Locating the strain along [010] under uniaxial stress that yields a desired mean nearest-neighbour distance for MgHfSi2O7 (C2)

The aim is a mean nearest-neighbour distance of 1.7198 Å (tolerance 0.0005 Å) for MgHfSi2O7 (C2), to be reached by varying the strain along [010] under uniaxial stress. Calculations use MACE-MPA-0 in MACE. No setting other than -3, -1.5, 0, +1.5 and +3 % can be sampled.

A first calculation at +3 % returns 1.7227 Å. 0 % is chosen next because the value is too high and stretching a crystal usually moves its atoms apart. This run gives 1.7172 Å. The last two results, joined by a straight line, meet the target at roughly +1.4 %. At +1.5 %, the nearest setting, the calculation yields 1.7197 Å. The search is complete after three runs, since this value matches the target within the tolerance.